This section searches 9 crystals with the antifluorite structure for one with a minimum direct gap of 2.4 eV to within 0.1 eV, calculating the minimum direct gap of each candidate in turn with AM05 in VASP.

Table: mean nearest-neighbour distance of the candidates, from earlier calculations.

<table>
<tr><th>candidate</th><th>mean nearest-neighbour distance (Å)</th></tr>
<tr><td>Li2S</td><td>2.468</td></tr>
<tr><td>K2Se</td><td>3.333</td></tr>
<tr><td>Li2Se</td><td>2.594</td></tr>
<tr><td>K2O</td><td>2.773</td></tr>
<tr><td>Be2C</td><td>1.868</td></tr>
<tr><td>Na2Se</td><td>2.952</td></tr>
<tr><td>Rb2Se</td><td>3.486</td></tr>
<tr><td>Li2O</td><td>1.998</td></tr>
<tr><td>Mg2C</td><td>2.350</td></tr>
</table>

Among crystals with the antifluorite structure, a larger mean nearest-neighbour distance mostly goes with a smaller minimum direct gap, according to earlier results. The choice of the next candidate follows this trend.

Run 1: Li2O, minimum direct gap 5.3 eV. The result is too high. K2Se, with a larger mean nearest-neighbour distance of 3.333 Å, follows and gives 2.4 eV. With a deviation from 2.4 eV inside the tolerance, this crystal is the one sought.